## Adjusting the lattice parameter a of Ba2SrO3 (P-3m1) by pressure

Calculations with PBE in GPAW are carried out at several settings of pressure in order to determine where the lattice parameter a of Ba2SrO3 (P-3m1) reaches 3.8150 Å, within 0.0030 Å. Runs can be carried out at 0, 1, 2, 3 and 4 GPa only.

An initial calculation at 0 GPa yields 3.8637 Å.

The present value is too high. As pressure usually shortens the lattice parameters, the appropriate next setting is 2 GPa. The calculation at this setting gives 3.8298 Å.

The straight line through the two latest results crosses the target at about 2.9 GPa. Accordingly, the next run is made at 3 GPa, the closest available setting. It gives 3.8143 Å.

The deviation from 3.8150 Å is within the tolerance. The search is therefore complete after three runs.